We seek the pressure at which Ge6Te3Se2S (C2/m) has a band gap of 0.288 eV, within 0.006 eV. The answer comes from r2SCAN calculations in GPAW 26.7.0. The calculations can be done at 0, 0.5, 1 and 1.5 GPa only.

First, a run at 1.5 GPa. It gives 0.163 eV. The search started from an extreme setting. That run gave a value that was too low. All remaining settings therefore lie on one side. The next choice was 1 GPa, which gave 0.203 eV. Drawing a straight line through the last two results gives about -0.06 GPa. The run at 0 GPa, the nearest setting, yields 0.285 eV. The value falls within the tolerance. The search took three runs in all.